### The shortest interatomic distance of WSi2 (I4/mmm) as a function of pressure

To pin down the pressure at which WSi2 (I4/mmm) had a shortest interatomic distance of 2.608 Å, within 0.001 Å, a series of PBE runs was made in the unnamed code. Only a fixed set of settings was available for the simulations: -2, -1, 0, 0.9, 2.1, 4.5, 9, 22.5 and 30 GPa.

Starting at 22.5 GPa, the calculation returned 2.557 Å. With the current value too low, the search drew on a basic fact: pressure usually brings the atoms closer together. Following it, the next run was made at 2.1 GPa and gave 2.598 Å. Fitting a straight line to the last two runs gave an estimate of about -2.88 GPa. The closest available setting was -2 GPa, and it yielded 2.607 Å. That settled it. The result lay within the tolerance, and three runs had been enough.